The aim is to find the pressure at which the lattice parameter a of YCuSO (Pmm2) reaches 3.774 Å, within 0.009 Å. Calculations with MACE-MPA-0 in MACE 0.3.16 are used to answer this. Calculations are available only at the settings 0, 5, 10, 15 and 20 GPa.

The initial run is made at 0 GPa and gives 3.921 Å. The value so far is too high. Since pressure usually shortens the lattice parameters, the next run used 10 GPa, which gave 3.814 Å.

A straight line fitted to the previous two runs crosses the target at about 13.7 GPa. The next calculation uses the closest available setting, 15 GPa, and yields 3.778 Å. Since this value is within the tolerance of the target value, no further runs are needed.